### Search among crystals of space group Cm for a set minimum direct gap

Search among 13 crystals of space group Cm for a minimum direct gap of 2.201 eV, tolerance 0.100 eV. Method: r2SCAN in VASP, one candidate per run.

From earlier calculations, the formation energy of every candidate is known. It is listed below.

```
candidate       formation energy (eV/atom)
AlGa5Sb4As2                          -0.29
Al2In2BP5                            -0.38
Cu2HgSiTe3S                          -0.22
Mg3Sc2Al3InO12                       -3.18
Ga4SbAs3                             -0.36
Ge4SnTe4Se                           -0.10
Al4GaB3As8                           -0.21
Y2ScInN4                             -1.52
AlIn5N6                              -0.33
Al3GaS6                              -1.12
HfGeSn2N4                            -0.47
Ge6TeSe5                             -0.14
AlBiO3                               -2.32
```

For crystals of space group Cm, earlier results show a trend: those with a higher formation energy mostly have a smaller minimum direct gap. The search uses this.

Start: Al2In2BP5, with a minimum direct gap of 1.150 eV. Below target. Next candidate: Al3GaS6, whose formation energy is lower at -1.12 eV/atom. Result: 2.197 eV. This is the crystal that was looked for. The search ends after two runs.